I want to find the share of Se replaced by S at which Sc2Ge2Se5 (P-3m1) has a lattice parameter c of 15.609 Å, within 0.040 Å. For this I use rVV10 in Quantum ESPRESSO. Keep in mind that the only settings I am able to compute are 0, 40, 60, 80 and 100 %.

At 40 % I obtain 15.787 Å. Too high, then. I do not yet know which way to move, so I try 80 %, which gives 15.471 Å. The linear estimate from the last two runs is about 63 %. The nearest setting I can use is 60 %, and there I obtain 15.603 Å. This is close enough to the target of 15.609 Å, and the search ends after three runs.